Our target is a density of 14.95 g/cm³ for FeW (Cmmm), within 0.04 g/cm³. We vary the pressure and calculate each setting with EAM in LAMMPS. The answer has to come from a fixed set of settings, because runs are possible only at 0, 5, 10 and 15 GPa.

We begin at 0 GPa, which gives 14.39 g/cm³. The last value is too low, and pressure raises the density. So we step to 10 GPa, where the calculation returns 14.95 g/cm³. That value lies close enough to the target, 14.95 g/cm³, and we stop after two runs.